## Matching a wanted ionisation energy among films that contain hafnium

Can one of 13 films that contain hafnium reach an ionisation energy of 7.119 eV? A match within 0.100 eV counts. We test candidates one after another with PBEsol, run in Quantum ESPRESSO.

Earlier calculations give the mean nearest-neighbour distance of each candidate. The table lists them.

```
candidate	crystal structure	film	mean nearest-neighbour distance (Å)
Ba2HfO4(001)	I4/mmm	6.7 Å	2.301
HfSnS4(010)	Pc	18.9 Å	2.508
ZrHfO4(100)	I-4m2	6.0 Å	1.983
ZrHfSe4(100)	I-4m2	7.9 Å	2.547
BaLa2HfO6(001)	P2_1/c	17.4 Å	2.183
HfMoO5(100)	Pmn2_1	7.7 Å	1.857
MgHf2O5(010)	Cmcm	10.3 Å	1.978
BaHfN2(11-20)	R3m	9.1 Å	2.128
HfTiO4(010)	P2_12_12	5.1 Å	1.858
HfPtGe(110)	half-Heusler	10.8 Å	2.585
Hf2AgN3(11-20)	R-3m	4.9 Å	2.060
HfSO(001)	P2_13	8.4 Å	2.143
SrHfO3(100)	I4/mcm	8.6 Å	2.107
```

A rule of thumb guides the next pick. In earlier results for films that contain hafnium, those with a larger mean nearest-neighbour distance mostly have a lower ionisation energy.

ZrHfSe4(100) comes first. It gives 5.445 eV. Too low. Ba2HfO4(001) has a smaller mean nearest-neighbour distance, namely 2.301 Å, so it comes next. It gives 3.760 eV. The result for Ba2HfO4(001) moved away from the target, against the rule of thumb. So the mean nearest-neighbour distance is not all that counts. The search goes on. To bring the value up, we need a smaller mean nearest-neighbour distance. HfMoO5(100) has 1.857 Å and gives 7.058 eV. This crystal is the one that was sought, and the search stops.